Using w2dynamics with PBEsol+DMFT, we calculate the Sommerfeld coefficient of 8 crystals that contain germanium one at a time until one comes within 0.1 mJ/(K²·mol of atoms) of 1.3 mJ/(K²·mol of atoms). We used crystal structures relaxed earlier with r2SCAN. The calculations assume a paramagnet at 600 K. The table below summarizes what earlier calculations give for the quasiparticle mass enhancement of each candidate.

```
candidate	mass enhancement
GaNi4Ge3 (Im-3m)	1.2
AlNi4Ge3 (Im-3m)	1.1
InNi4Ge3 (Im-3m)	1.2
Ni5GeAs (P4/mmm)	1.4
TiVGe (P4/nmm)	1.2
SrNi2Ge2 (I4/mmm)	1.2
ScRhGe (P-62m)	1.1
TaNb2Ge6 (C222)	1.1
```

Among crystals that contain germanium, earlier results indicate that the quasiparticle mass enhancement and the Sommerfeld coefficient tend to rise together. This is used to guide the choice.

The first candidate is AlNi4Ge3, with a Sommerfeld coefficient of 1.1 mJ/(K²·mol of atoms). Since the result is below the target, the next candidate should have a larger quasiparticle mass enhancement. We pick InNi4Ge3 (1.2), which gives 1.3 mJ/(K²·mol of atoms). It therefore matches the target of 1.3 mJ/(K²·mol of atoms), and the search is complete.